At what biaxial strain in the (001) plane does the strain normal to the plane of IrRuSiGe (P4mm) reach -0.57 %, to within 0.10 %? We answer this with PBE calculations in GPAW. Calculations are available only at -1, -0.5, +0.5 and +1 %, so the answer has to be one of these settings.

Starting at +1 %, we find -1.15 %. At present the result is too low. We know that a crystal that is stretched in a plane usually gets thinner across it, and this points towards +0.5 %. That setting gives -0.56 %. The result is therefore acceptable and no further runs are needed. If we interpolate between the runs, we find that precisely -0.57 % corresponds to about +0.508 %.